Biaxial strain in the (010) plane needed to reach a target mean nearest-neighbour distance for Cd3Te2Se (Imm2)

Goal: find the biaxial strain in the (010) plane at which Cd3Te2Se (Imm2) has a mean nearest-neighbour distance of 2.6774 Å within 0.0010 Å, using PBEsol calculations in GPAW. At settings other than -1.5, -0.75, 0, +0.75 and +1.5 %, no runs can be done.

With 0 % as the starting point, the value is 2.6902 Å. So far the result is too high. Because stretching a crystal usually moves its atoms apart, the search turns to -0.75 %. The run there gives 2.6834 Å. From the last two results, a straight line suggests roughly -1.41 %. The nearest choice is -1.5 %, which gives 2.6770 Å. This falls within the tolerance, so the search for 2.6774 Å ends with three runs.

For reference, every run from the steps above is collected here, in order.

\begin{tabular}{lr}
\hline
strain (\%) & mean nearest-neighbour distance (Å) \\
\hline
0 & 2.6902 \\
-0.75 & 2.6834 \\
-1.5 & 2.6770 \\
\hline
\end{tabular}